For Mn3Ni3Sn2 (Amm2), we search for the biaxial strain in the (001) plane that gives a strain normal to the plane of -2.33 % within 0.20 %. The calculations use PBEsol in VASP. The available settings are -2.4, -1.2, +1.2 and +2.4 %, and no others.

The first run, at +1.2 %, gives -1.11 %.

The current result is too high. It is known that a crystal that is stretched in a plane usually gets thinner across it. The search accordingly steps to +2.4 %, where the value becomes -2.25 %.

This value, -2.25 % at +2.4 %, falls within the tolerance, so two runs suffice to reach -2.33 %.